Calculations with r2SCAN in VASP were used to find the strain along [001] under uniaxial stress giving SrSi6N8 (Imm2) a minimum direct gap of 4.261 eV, within 0.008 eV. Runs were possible only at the following settings: -4.5, -3, -1.5 and 0 %.

A first run at 0 % gave 4.109 eV.

After the first run at an extreme setting gave a value that was too low, the search was limited to settings on one side. The result for -1.5 % was 4.153 eV.

A straight line through the last two runs reached the target at about -5.2 %. The nearest setting available, -4.5 %, gave 4.261 eV.

The value lay within the tolerance, which ended the search.

The table below records every run in the order in which it was carried out.

<table>
<tr><th>strain (%)</th><th>minimum direct gap (eV)</th></tr>
<tr><td>0</td><td>4.109</td></tr>
<tr><td>-1.5</td><td>4.153</td></tr>
<tr><td>-4.5</td><td>4.261</td></tr>
</table>